Finding the strain along [11-20] under uniaxial stress that gives In2Te3 (R-3m) a set mean nearest-neighbour distance

At which strain along [11-20] under uniaxial stress does the mean nearest-neighbour distance of In2Te3 (R-3m) come to 3.0006 Å, within 0.0008 Å? We find out with rVV10 in the unnamed code. We restrict the search to the settings we can compute, which are 0, +1.5, +3 and +4.5 %.

At +1.5 % the calculation gives 3.0056 Å. This is above the target. We do not yet know the direction, so a second run at 0 % follows. It yields 3.0106 Å. The last two runs give a linear estimate of about +3.0 %. We choose +3 %, the closest setting, and find 3.0002 Å. The result is within the tolerance, so no further run is needed.